### Among crystals of space group C2, one crystal with the wanted formation energy

Which of 12 crystals of space group C2 has a formation energy of −0.679 eV/atom, within 0.040 eV/atom? The formation energy is calculated with PBEsol in GPAW, one candidate at a time.

Earlier calculations provide the volume per atom of each candidate, as listed below.

| candidate | volume per atom (Å³) |
|---|---|
| Li6HS2Cl | 17.01 |
| TaCrP8 | 15.82 |
| CuAg3Hg2Sn2Te8 | 31.88 |
| TiGeO4 | 20.56 |
| TaNb2P3 | 15.53 |
| Ta2Nb2AsP3 | 15.92 |
| GeSnTe2S2 | 30.48 |
| Na4SiCS6 | 21.50 |
| Zr2Si3Ge | 16.54 |
| Al3Ga3In2As8 | 24.20 |
| Al2In4Sb3As3 | 29.11 |
| AlGa3InAs5 | 23.95 |

Earlier results for crystals of space group C2 show that those with a larger volume per atom mostly also have a higher formation energy, and this guides the choice among the candidates.

For CuAg3Hg2Sn2Te8, the first crystal examined, the result is −0.110 eV/atom. The last result lies above the target, which points to a crystal with a smaller volume per atom. Al3Ga3In2As8, at 24.20 Å³, produces −0.311 eV/atom. With the value above the target, TiGeO4 is chosen for its smaller volume per atom of 20.56 Å³. Its result is −2.293 eV/atom. Linear estimation gives a volume per atom of about 23.52 Å³ for the target. Among the candidates left, AlGa3InAs5 lies nearest at 23.95 Å³, and its result is −0.302 eV/atom. A linear estimate from the last two results gives a volume per atom of about 23.31 Å³. Na4SiCS6 is nearest among those left. Its volume per atom is 21.50 Å³, and it gives −0.700 eV/atom. The result identifies this crystal as the one sought, which concludes the search.